Goal: find the strain along [001] under uniaxial stress at which the density of GaAlN2 (P-4m2) reaches 4.826 g/cm³, within 0.004 g/cm³. Calculations with LDA in Quantum ESPRESSO. Runs are possible only at -3, -1.5, 0, +1.5 and +3 %.

The first calculation, at 0 %, returns 4.849 g/cm³.
Current result: too high. Because stretching a crystal usually lowers its density, +1.5 % is the setting to try next. The run gives 4.828 g/cm³.
Close enough to the target of 4.826 g/cm³. Search finished.